# The pressure at which Nb3V2N5 (R-3m) reaches a set mean nearest-neighbour distance

This section looks for the pressure that gives Nb3V2N5 (R-3m) a mean nearest-neighbour distance of 2.109 Å, within 0.001 Å. All runs use PBEsol in VASP 6.6.1. Calculations are available only at 0, 2, 4 and 6 GPa.

A first calculation at 6 GPa yields 2.100 Å.

A result that is too low calls for a change of setting. The change is chosen because pressure usually brings the atoms closer together. 2 GPa is taken next. It yields 2.109 Å.

This is within the tolerance. The search ends here.